This search determines the pressure that brings the lattice parameter a of Ag5Br4F (I4/mmm) to 9.152 Å, within 0.020 Å. Calculations use PET-MAD-S 1.6 and are performed in UPET. Runs are available only at the following settings: 0, 1.5, 3 and 6 GPa.

Starting at 0 GPa, the result is 9.307 Å. The current result is too high. It is known that pressure usually shortens the lattice parameters. Accordingly, 3 GPa is chosen next. Result: 9.057 Å.

The last two results, joined by a straight line, put the target near 1.9 GPa. The run is made at 1.5 GPa, the closest available setting, and gives 9.165 Å. This is within the tolerance, and the search ends.

Each run described above appears below, ordered by time of execution.

```
pressure (GPa)  a (Å)
0               9.307
3               9.057
1.5             9.165
```